At which pressure does the change in volume per atom of SnPb2Se3 (P-3m1) come to −2.197 %, to within 0.300 %? Calculations with PBE in the unnamed code are used to answer this. Calculations are available only at the following settings: 1, 2, 3 and 4 GPa.

The first run, at 4 GPa, gives −7.023 %. At the extreme setting used first, the value was too low. This leaves only the settings on one side to be tried. The run at 3 GPa gives −5.497 %.

A linear estimate based on the last two results places the target near 0.8 GPa. The closest setting that can be used is 1 GPa, and it yields −2.010 %. This is close enough to the target of −2.197 % to satisfy the tolerance. The search therefore ends, having required three runs.